Using WC in SIESTA, we calculate the density of states near the Fermi level of 15 crystals that contain tantalum one by one until we find a value within 0.02 states/eV per atom of 0.77 states/eV per atom.

From earlier calculations, the volume per atom of each candidate is already known:

| candidate | structure | volume per atom (Å³) |
|---|---|---|
| TaFe3 | Fm-3m | 12.5 |
| Ta2AgAu | Pmmm | 17.1 |
| TaO2 | I4_1/amd | 11.6 |
| Hf2TaC3 | I4/mmm | 11.8 |
| ZrTa2WC4 | Cmmm | 11.2 |
| Ta2NbGe3 | P-3m1 | 17.8 |
| TaAlRhRu | P4mm | 14.5 |
| TaNb2 | cubic Laves | 18.2 |
| TaV2 | cubic Laves | 14.7 |
| TaRuGePbO6 | F-43m | 12.4 |
| TiTa3C4 | Pmmm | 10.8 |
| Ta2InC | P6_3/mmc | 15.4 |
| Ta3W2C5 | C2/m | 10.8 |
| HfTaNbN3 | P3m1 | 10.9 |
| K2TaNbSe6 | P4/mmm | 26.1 |

In earlier results for crystals that contain tantalum, candidates with a larger volume per atom mostly showed a higher density of states near the Fermi level. That trend guides the selection here. Starting with HfTaNbN3, we obtain 0.41 states/eV per atom. To bring the value up toward the target, we try a larger volume per atom. Ta2InC, at 15.4 Å³, gives 0.40 states/eV per atom. The result for Ta2InC moved away from the target, against the rule of thumb, so volume per atom is not all that counts. The search continues. To bring the value up toward the target, we try a larger volume per atom. Ta2NbGe3, at 17.8 Å³, gives 0.66 states/eV per atom. The last two results, joined by a straight line, indicate a volume per atom of about 18.8 Å³. The next candidate is therefore TaNb2, whose volume per atom of 18.2 Å³ is closest, and the calculation gives 0.75 states/eV per atom. This is close enough to the target, and the search among the candidates ends here after four runs.